The aim is to find, among 16 crystals that contain copper, one with an elastic constant C12 of 148 GPa, within 4 GPa. Candidates are calculated one after another with PBE in GPAW 26.7.0.

Previous calculations provide the formation energy for all candidates:

| candidate | formation energy (eV/atom) |
|---|---|
| Cu3Ge (Cu3Au type) | 0.0110 |
| InCu (P4/mmm) | 0.1250 |
| NiCu (P4/mmm) | 0.0586 |
| CeCuAgGe2 (I-4m2) | −0.4156 |
| Al2Cu (antifluorite) | −0.1814 |
| ScCuTe2 (P3m1) | −0.7640 |
| BaCuRuAs2 (I-4m2) | −0.4920 |
| Al2CoCu (Heusler) | −0.3609 |
| NaCuCl2 (P4/mmm) | −1.0080 |
| CuBr (zinc blende) | −0.3197 |
| CuMo (P4/mmm) | 0.2358 |
| Cu3Pt (Cu3Au type) | −0.1324 |
| AlCoCu (half-Heusler) | 0.2250 |
| CoCu (P-3m1) | 0.0610 |
| ZrCu2Au (Heusler) | −0.2878 |
| CuAgCl2 (P4/mmm) | −0.2990 |

Previous results for crystals that contain copper suggest a link: a higher formation energy mostly comes with a higher elastic constant C12. The choice of candidates follows this. For a start, ZrCu2Au is taken. Its elastic constant C12 is 132 GPa. The result is below the target. A crystal with a higher formation energy is next, Cu3Pt at −0.1324 eV/atom, and it gives 146 GPa. This is the crystal the search was aiming for.